Screening of crystals of space group P3m1 for a prescribed minimum optical phonon frequency

The search covers 15 crystals of space group P3m1, with a target minimum optical phonon frequency of 185.99 cm⁻¹ and a tolerance of 5.00 cm⁻¹. Calculations are made with optB88-vdW in SIESTA, one candidate at a time. Each candidate is listed below together with its known mean atomic mass.

| candidate | mean atomic mass (u) |
|---|---|
| GaInP2 | 61.6 |
| Zn6Te2Se3S | 76.4 |
| ZrSeS | 67.4 |
| GaAlN2 | 31.2 |
| NaInBr4 | 76.2 |
| Ga3InSe2S2 | 68.3 |
| GaInAs2 | 83.6 |
| MoSeS | 69.0 |
| TiSeS | 53.0 |
| MgZnO2 | 30.4 |
| In2CO | 64.4 |
| HfSeS | 96.5 |
| LaYO3 | 55.2 |
| CdHgS2 | 94.3 |
| ZnHgSe2 | 106.0 |

Among crystals of space group P3m1, a higher mean atomic mass has mostly been found together with a lower minimum optical phonon frequency in earlier calculations, and the search is guided accordingly.

For Zn6Te2Se3S, the first candidate, the minimum optical phonon frequency comes out as 26.26 cm⁻¹. This is too low, so a crystal with a lower mean atomic mass is taken next: GaAlN2, with 31.2 u. It gives 184.50 cm⁻¹. The search ends with GaAlN2, whose value of 184.50 cm⁻¹ meets the target of 185.99 cm⁻¹ after two runs.